I ask at which share of Nb replaced by V the lattice parameter c of TaNbC (P3m1) reaches 4.935 Å, within 0.002 Å, and answer it with PBEsol calculations in VASP. Calculations can be done at 0, 11.11, 16.67 and 25 % and at no other settings.

The run at 25 % comes first and gives 4.893 Å. The first run used a setting at one end of the available range, and its result was too low. Only the settings on one side of it are left, so I run 11.11 % next. It gives 4.914 Å. The change was in the right direction but too small, so I take 0 % next and obtain 4.936 Å. This result lies close enough to 4.935 Å, and the search ends after three runs. Interpolation between the runs puts exactly 4.935 Å at about 0.51 %.